### Biaxial strain in the (100) plane needed for a chosen effective hole mass in TiSi2GeO8 (Immm)

This search finds the biaxial strain in the (100) plane for which the effective hole mass of TiSi2GeO8 (Immm) equals 1.41 mₑ within 0.01 mₑ. Calculations: rSCAN, VASP. The search is limited to -2, -1, 0, +1 and +2 %. Runs at other settings are not possible.

The first run, at 0 %, gives 1.47 mₑ. This is too high. One run does not show which way to go, so we try +2 %. It gives 1.64 mₑ. The linear estimate is about −0.7 %. We use −1 %, the nearest setting, and obtain 1.41 mₑ. This is within the tolerance, so the search ends.